The task is to pick from 12 crystals that contain molybdenum the one whose formation energy is -0.775 eV/atom, to within 0.020 eV/atom. Each candidate in turn is calculated with PBE+D3(BJ), using GPAW 26.7.0.

The table below shows the mean nearest-neighbour distance of each candidate, as found in earlier calculations.

\begin{tabular}{lrr}
\hline
candidate & structure & mean nearest-neighbour distance (Å) \\
\hline
Mo3SeS5 & Cm & 2.412 \\
WMo3S8 & P-6m2 & 2.401 \\
Mo2Se3S & P3m1 & 2.485 \\
NbW2MoSe8 & P3m1 & 2.545 \\
VW2MoS8 & P-6m2 & 2.390 \\
VMoTe2S2 & P3m1 & 2.485 \\
WMo3Te7Se & Pm & 2.702 \\
TaMoSe4 & P-3m1 & 2.561 \\
V2Mo2TeS7 & P3m1 & 2.402 \\
ReMoS4 & C2/m & 2.385 \\
TaMoP2Cl2 & P-6m2 & 2.490 \\
W2Mo2Se7S & P3m1 & 2.509 \\
\hline
\end{tabular}

Among crystals that contain molybdenum, those with a larger mean nearest-neighbour distance mostly have a higher formation energy, according to earlier results. The search follows this. We start with TaMoSe4, which gives -0.735 eV/atom. The value is too high. Next comes NbW2MoSe8, whose mean nearest-neighbour distance is smaller, at 2.545 Å. It gives -0.658 eV/atom. With NbW2MoSe8, the value moved away from the target. So the mean nearest-neighbour distance does not settle the result by itself. We keep searching. We need to come down, so we choose Mo2Se3S, whose mean nearest-neighbour distance is smaller, at 2.485 Å. This gives -0.762 eV/atom. So this crystal is the one. The search took three runs.